Aim: among 9 crystals that contain indium, find one with an elastic constant C33 of 83.7 GPa, within 5.0 GPa. Candidates are calculated one by one with MACE-MPA-0 in MACE.

The formation energy of every candidate is known from earlier calculations and listed below.

```
candidate,formation energy (eV/atom)
In5Sb3AsP (R3m),-0.133
GaIn4As5 (R3m),-0.251
Sc4GaIn (P-6m2),-0.419
Y2InTl5 (I4/mmm),-0.283
Zn2InPN4 (I-4),-0.284
GaInBi2O6 (P-6m2),-1.575
TiIn3O6 (R3),-2.015
GaInSb2 (R3m),-0.127
AlInO3 (R3c),-2.391
```

The choice is guided by earlier results for crystals that contain indium: a higher formation energy has mostly come with a lower elastic constant C33. GaInBi2O6 comes first. Its elastic constant C33 is 188.1 GPa. The result is too high. Next comes GaInSb2, whose formation energy is higher (−0.127 eV/atom). It gives 86.1 GPa. This crystal fits the target, so the search stops here.